One candidate at a time, PBEsol calculations in the unnamed plane-wave code give the band gap of 16 crystals of space group Cm that contain phosphorus, until one reaches 1.48 eV within 0.04 eV. The table lists the formation energy of the candidates, taken from earlier calculations.

| candidate | formation energy (eV/atom) |
|---|---|
| Al4SbP3 | -0.42 |
| Ga2In2BiP3 | -0.13 |
| GaInB6P4N4 | -0.13 |
| Ga5BP6 | -0.34 |
| Sn4P4I3Br | -0.11 |
| SnPBr | -0.20 |
| AlGaInAsP2 | -0.34 |
| Na2Mg2SbP | -0.38 |
| AlGa4As4P | -0.35 |
| In5As4P | -0.20 |
| Ga4SbP3 | -0.29 |
| AlGa3P2N2 | -0.41 |
| AlGa5P6 | -0.44 |
| In4SbP3 | -0.14 |
| Ag10P2S8I3Cl | -0.25 |
| GaIn4Sb2P3 | -0.13 |

Among crystals of space group Cm that contain phosphorus, a higher formation energy has mostly gone with a smaller band gap in earlier results. The search uses this as a guide.

GaInB6P4N4 comes first and gives 0.00 eV.

Since the value falls short of the target, AlGa5P6 follows, with a lower formation energy (-0.44 eV/atom) and a result of 1.48 eV.

The result is within tolerance, and the search ends with this crystal after two runs.